# Finding a crystal with the wanted band gap among crystals of space group P4_2/mmc

Among 11 crystals of space group P4_2/mmc, we want one whose band gap comes to 3.35 eV, within 0.10 eV. Calculations run one candidate at a time with PBEsol in SIESTA.

Earlier calculations give the formation energy of each candidate, listed below.

```
candidate   formation energy (eV/atom)
PdO                              -0.55
HfCoNiSi2                        -0.80
CuSe                              0.08
BaSrZrHfO6                       -3.61
KSrHfBiO6                        -2.38
CuO                              -0.61
BaSrZrPbO6                       -2.63
BaSrZrSnO6                       -2.93
CuS                              -0.09
SrLiN                            -0.79
BaTiSnPbO6                       -2.42
```

Among crystals of space group P4_2/mmc, a higher formation energy has mostly gone with a smaller band gap in earlier results. We use that to guide the choice. We start with SrLiN, which gives a band gap of 0.25 eV. Too low a value calls for a lower formation energy. The candidate BaSrZrHfO6, with -3.61 eV/atom, is calculated next and gives 3.31 eV. With that, the crystal we were after is found, after two runs.